## Matching a target formation energy within a set of crystals of two elements

Using PW91 in VASP 6.6.1, we went through 13 crystals of two elements one candidate at a time, looking for one with a formation energy of -0.115 eV/atom, within 0.020 eV/atom. The volume per atom of each candidate is known from earlier calculations and is listed below.

```
candidate	volume per atom (Å³)
V3Si (Pm-3n)	13.02
TiSe (CsCl type)	16.51
Ge3Sn (Fmm2)	28.66
WN (NiAs type)	10.24
NbPt (NiAs type)	19.47
Li2Ag (R3m)	17.57
OsSe2 (rutile)	20.94
Li2Au (R3m)	17.51
AgSn2 (fluorite)	26.31
NbMo (CsCl type)	16.97
TiCo (CsCl type)	13.21
WMo3 (P4/mmm)	15.90
Ru2W (I4/mmm)	15.30
```

Among crystals of two elements, a larger volume per atom has mostly gone together with a higher formation energy in earlier results. This trend guides which candidate we try next.

The first candidate is TiCo, with a formation energy of -0.411 eV/atom.

The result falls short of the target, which points to a larger volume per atom. We therefore take Li2Ag (17.57 Å³) and obtain -0.114 eV/atom.

The result falls within the tolerance, so this is the crystal the search was after.